I search for the biaxial strain in the (010) plane that gives TaSbP4O10 (Pc) an effective electron mass of 2.047 mₑ (tolerance 0.004 mₑ), calculating with PBE in the unnamed plane-wave code. My calculations are restricted to -1.5, -1, -0.5 and 0 %, so the answer has to come from those runs.

First run at 0 %: 2.104 mₑ. With the first run at an end of the range and its value too high, only settings on one side remain. I tried -1 % and got 2.039 mₑ. The results at -1 % and 0 % bracket the target. I try -0.5 %, in between, and get 2.049 mₑ. That is within the tolerance, so I stop here after three runs. By interpolation between runs, I put the exact crossing of 2.047 mₑ at about -0.600 %.